**Finding the biaxial strain in the (001) plane at which LaIn5Ir (P4/mmm) reaches a set mean nearest-neighbour distance**

For LaIn5Ir (P4/mmm), find the biaxial strain in the (001) plane at which the mean nearest-neighbour distance comes to 2.9186 Å within 0.0010 Å. Each run is a calculation with PBEsol in VASP. Results can be obtained for -0.8, 0, +0.8 and +1.6 %, and for no other settings.

The first run, at −0.8 %, gives 2.9013 Å. The value so far is too low. Since stretching a crystal usually moves its atoms apart, the next setting is +0.8 %, which gives 2.9181 Å. Result: +0.8 %, where the value is 2.9181 Å. It took two runs to get there.